# Films with (111) faces: locating a crystal with a prescribed surface energy

We searched 14 films with (111) faces for a crystal whose surface energy equals 2.21 J/m² to within 0.10 J/m², calculating one candidate at a time with MACE-MPA-0 in MACE 0.3.16.

Earlier calculations had given the mean nearest-neighbour distance of every candidate. These values are collected in the following table.

```
candidate      crystal structure    film  mean nearest-neighbour distance (Å)
Pt(111)                      fcc   6.9 Å                                2.812
Co3Cu(111)            Cu3Au type   6.1 Å                                2.474
CeSn3(111)            Cu3Au type   5.4 Å                                3.151
AuPt3(111)            Cu3Au type   9.3 Å                                2.799
Ni3Pd(111)            Cu3Au type   8.4 Å                                2.509
Ag(111)                      fcc   4.8 Å                                2.940
Cs2SnCl6(111)              Fm-3m   6.2 Å                                2.739
W(111)                       bcc   6.4 Å                                2.652
Mo(111)                      bcc   6.3 Å                                2.627
Ru3Sb(111)            Cu3Au type   9.0 Å                                2.649
Ag3Pd(111)            Cu3Au type   9.4 Å                                2.860
Fe(111)                      fcc  13.8 Å                                2.442
Co(111)                      fcc  18.3 Å                                2.461
FePd3(111)            Cu3Au type  11.2 Å                                2.710
```

The choice was guided by earlier results for films with (111) faces, in which a larger mean nearest-neighbour distance mostly went with a lower surface energy.

For Ru3Sb(111), the first crystal calculated, the result was 1.20 J/m². The value was below the target. A crystal with a smaller mean nearest-neighbour distance, Co(111) at 2.461 Å, was calculated next and yielded 2.26 J/m². This crystal met the requirement, and the search ended after two runs.